### Ba2ZrTiO6 (P4/mmm): strain along [100] under uniaxial stress needed for a given density

At which strain along [100] under uniaxial stress does Ba2ZrTiO6 (P4/mmm) have a density of 6.298 g/cm³? Tolerance 0.006 g/cm³. Runs use LDA in VASP 6.6.1. Settings are limited to -1.2, 0, +1.2 and +2.4 %. Other values cannot be run.

First calculation at 0 % gives 6.340 g/cm³.

The result is too high. From physics, stretching a crystal usually lowers its density. So the search goes to +1.2 %. It gives 6.301 g/cm³.

This meets the target of 6.298 g/cm³. Done after two runs.